# Adjusting the biaxial strain in the (001) plane to give VCrS4 (P2/m) a chosen maximum atomic spin moment

Here I looked for the biaxial strain in the (001) plane that gives VCrS4 (P2/m) a maximum atomic spin moment of 1.23 μB, allowing a deviation of 0.03 μB. All runs used PBE+D3(BJ) in GPAW 26.7.0. Since the calculations can only be done at -4.5, -3, -1.5 and 0 %, the question really comes down to which of these settings gets closest.

Starting at 0 %, the value is 1.76 μB. Starting at an extreme setting has a useful consequence here: the value was too high, so every remaining candidate lies on the same side. The next run used -1.5 % and returned 1.62 μB. If the value changed linearly, the target would be reached near -5.7 %. So the next run is at -4.5 %, the nearest setting available, giving 1.24 μB. This result is within the tolerance, which ends the search.

For reference, here is every run in the order it was done.

```
strain (%),max. spin moment of an atom (μB)
0,1.76
-1.5,1.62
-4.5,1.24
```